Calculations with PBE in VASP are used to locate the biaxial strain in the (001) plane at which HfO2 (P2_1/c) has an in-plane stress of 3.265 GPa, within 0.600 GPa. Calculations are available only at -1.5, -0.75, +0.75 and +1.5 %.

A first calculation at -0.75 % yields -3.104 GPa. It is known that more stretching needs more tensile stress. Given a result that is too low, the search continued with +0.75 %, which gave 2.976 GPa. This lies within the tolerance, and the search ends after two runs.